# Cd3HgTe4 (P-43m): finding the pressure that gives the wanted mean nearest-neighbour distance

For Cd3HgTe4 (P-43m), which pressure gives a mean nearest-neighbour distance of 2.6688 Å? A result within 0.0060 Å counts. We find out with LDA in VASP 6.6.1. Keep the available settings in mind. They are 0, 2, 4 and 8 GPa, and nothing in between.

First run: at 0 GPa, we get 2.7826 Å. The last value was too high. Since pressure usually brings the atoms closer together, the right move is toward 4 GPa. The result there is 2.7163 Å.

The linear estimate from the last two runs is about 6.9 GPa. The nearest setting is 8 GPa. There we get 2.6672 Å. This is close enough to the target of 2.6688 Å, and we stop after three runs.